Finding the strain along [010] under uniaxial stress that gives MgGeN2 (Pna2_1) a chosen minimum direct gap

Which strain along [010] under uniaxial stress gives MgGeN2 (Pna2_1) a minimum direct gap of 2.63 eV, within 0.01 eV? We find out by calculation with PBEsol in VASP. Only the settings 0, +1, +2 and +3 % are open to us.

The starting point is 0 %. There the value is 2.76 eV. The search starts at the edge of the range of settings. That first value is already too high. So every remaining candidate lies on one side. Next comes +1 %. The result is 2.72 eV. By a linear estimate, the target lies at about +3.3 %. The nearest setting available is +3 %, which yields 2.63 eV. That result is close enough to the target of 2.63 eV. The search stops here.

Here is the full list of runs, in the order in which they were made.

| strain (%) | minimum direct gap (eV) |
|---|---|
| 0 | 2.76 |
| 1 | 2.72 |
| 3 | 2.63 |